At which strain along [0001] under uniaxial stress does Al5GaN6 (P31m) reach a volume per atom of 10.065 Å³, within 0.010 Å³? We determine this by LDA calculations with CP2K 2026.2. The runs can only be carried out at the following settings: -4.5, -3, -1.5 and 0 %.

The starting point is -3 %, with a result of 10.149 Å³.

Known from physics: stretching a crystal usually gives it more volume. With the current value too high, the search moves to -4.5 % and obtains 10.069 Å³. With this, the target of 10.065 Å³ is met within the tolerance, and the search stops.